**Which of the crystals that contain barium has the wanted mean nearest-neighbour distance: work so far**

This search covers 10 crystals that contain barium. The aim is a mean nearest-neighbour distance of 2.267 Å, with a tolerance of 0.030 Å, and the mean nearest-neighbour distance is computed with MACE-MPA-0 in MACE for one candidate at a time. The following table lists the mean atomic mass of each candidate, known before the search.

| candidate | structure | mean atomic mass (u) |
|---|---|---|
| BaPbO2 | P4/mmm | 94.1 |
| BaO | rock salt | 76.7 |
| BaSc2SnO6 | R32 | 44.2 |
| Ba2HfTe4 | I4/mmm | 137.7 |
| BaSc2ZrO6 | P2_1/c | 41.4 |
| Ba2LaSbO6 | C2/m | 63.1 |
| Ba2HfNbO6 | R-3m | 64.2 |
| Ba2HfO4 | I4/mmm | 73.9 |
| Ba3Zn3As2TeO14 | P321 | 48.2 |
| Ba2CaPbO | P4/mmm | 107.6 |

We let earlier results guide the search. For crystals that contain barium, those with a higher mean atomic mass have mostly shown a larger mean nearest-neighbour distance. For the first candidate, BaSc2SnO6, the result is 2.069 Å. The result is below the target, which points to a crystal with a higher mean atomic mass. Next is Ba2HfNbO6 (64.2 u), giving 2.258 Å. We stop with Ba2HfNbO6, whose result of 2.258 Å is close enough to 2.267 Å. It took two runs.